**Searching crystals that contain titanium for a target shear modulus**

The question here is which of the 13 crystals that contain titanium comes to a shear modulus of 42 GPa, to within 3 GPa. Calculations are done one candidate at a time, with SevenNet-0 in SevenNet 0.13.0.

Previous calculations supply the volume per atom of each candidate, shown in the table that follows.

| candidate | structure | volume per atom (Å³) |
|---|---|---|
| Ti3Al5Co4 | Pm | 13.5 |
| Ti2TaVO8 | P1 | 11.2 |
| TiCo2Sn | Heusler | 14.1 |
| Mg2TiGeO6 | R3 | 10.3 |
| LaTiAl2O6 | P-3m1 | 11.6 |
| Ba3Ti2SnO9 | P-3m1 | 13.6 |
| ZrHf2Ti3Al2Ni | Pm | 18.2 |
| TiTa7 | P2/m | 18.2 |
| Sr2TiPbO6 | Fm-3m | 13.8 |
| TiFeSb | half-Heusler | 17.2 |
| HfTi2MoN4 | P4mm | 10.3 |
| ZrHfTi2Si4 | Pm | 16.3 |
| Hf2TiNbN4 | Cmmm | 11.1 |

For crystals that contain titanium, earlier results link a larger volume per atom to a lower shear modulus in most cases, so candidates were chosen with this in mind.

Starting with LaTiAl2O6, the calculated shear modulus is 61 GPa. To bring the value down, a candidate with a larger volume per atom is needed. Ti3Al5Co4, whose volume per atom is 13.5 Å³, gives 40 GPa. The search ends with this crystal, whose result is within the tolerance.